**The strain normal to the plane of LiLa2NiSb4 (P-4m2) as a function of biaxial strain in the (100) plane**

For LiLa2NiSb4 (P-4m2), we want the biaxial strain in the (100) plane at which its strain normal to the plane equals −0.61 % within 0.10 %. Runs with PBE in the unnamed code settle this. Calculations were possible only at -2, -1, +1 and +2 %.

The first run, at +2 %, gives −1.34 %.
The value so far is too low. Since a crystal that is stretched in a plane usually gets thinner across it, the next setting should lie on the side that corrects this, so we try −1 %, which gives 0.70 %.
Going by a straight line through the last two runs, the target lies at about +0.9 %. So the next run is at +1 %, the nearest possible setting, which gives −0.67 %.
The result is within the tolerance, so the search is complete after three runs in total.

The runs discussed so far are summarised below in the order in which they were performed.

```
strain (%)  normal strain (%)
2                       −1.34
−1                       0.70
1                       −0.67
```